# Finding the biaxial strain in the (100) plane that gives YbSi (Cmcm) a wanted mean nearest-neighbour distance

This section searches for the biaxial strain in the (100) plane that brings the mean nearest-neighbour distance of YbSi (Cmcm) to 2.7587 Å, within 0.0020 Å. All runs use r2SCAN in VASP. Only the settings 0, +1, +2 and +3 % are open to us for calculations.

We begin with a run at +1 %, which gives 2.7489 Å.
So far the result is too low. We know that stretching a crystal usually moves its atoms apart. This points to +2 %, which yields 2.7596 Å.
The search stops here, with two runs in total, because this value matches 2.7587 Å closely enough.